## On the biaxial strain in the (10-10) plane required for a prescribed mean nearest-neighbour distance of Si7Sn5 (P3m1)

Using VASP at the PBE level, we search for the biaxial strain in the (10-10) plane at which the mean nearest-neighbour distance of Si7Sn5 (P3m1) equals 2.5172 Å within 0.0020 Å. Runs could be performed exclusively at -1.6, -0.8, 0, +0.8 and +1.6 %, and no intermediate settings were considered.

The search starts at 0 % and returns 2.5062 Å. The current value is too low. As stretching a crystal usually moves its atoms apart, the appropriate next setting is +0.8 %, for which the calculation returned 2.5110 Å. A linear estimate from the last two runs gives about +1.83 %. The nearest setting that can be used is +1.6 %, yielding 2.5172 Å. The value thus meets the target of 2.5172 Å within the stated tolerance, and the search ends here after three runs.